## A target substitution energy among silicon-doped crystals

Among 10 silicon-doped crystals, one with a substitution energy of -2.9 eV is sought, within 0.1 eV. The candidates are calculated one by one with r2SCAN in GPAW 26.7.0. Earlier calculations give the change in volume per atom for every candidate. They are listed here.

| candidate | crystal structure | defect | change in volume (%) |
|---|---|---|---|
| CaCuP | P6_3/mmc | Si-doped, cell of 24 atoms | 1.16 |
| Ge | diamond | Si-doped, cell of 32 atoms | -0.44 |
| Al2In2AsP3 | Pm | Si-doped, cell of 32 atoms | -0.21 |
| YAl2 | cubic Laves | Si-doped, cell of 24 atoms | -1.05 |
| YAl2Ge2 | P-3m1 | Si-doped, cell of 30 atoms | -0.29 |
| AlGaIn2As4 | P3m1 | Si-doped, cell of 32 atoms | 0.16 |
| AlF3 | R-3c | Si-doped, cell of 32 atoms | 1.63 |
| NbAsO5 | P4/nmm | Si-doped, cell of 28 atoms | -1.50 |
| Na3P | P6_3/mmc | Si-doped, cell of 24 atoms | 2.79 |
| BaGa2H2 | P-3m1 | Si-doped, cell of 30 atoms | -0.75 |

Earlier results for silicon-doped crystals show a trend. Those with a larger change in volume per atom mostly have a higher substitution energy. This trend guides the choice of candidates.

The search starts with Si-doped CaCuP. The result is 1.6 eV.

The result is above the target. The next candidate should have a smaller change in volume per atom. That is Si-doped YAl2, at -1.05 %, which gives 0.0 eV.

The last result is too high. A smaller change in volume per atom should help, so Si-doped NbAsO5 (-1.50 %) is calculated. It gives -2.9 eV.

The result is within the tolerance of the target. This crystal is the answer, found after three runs.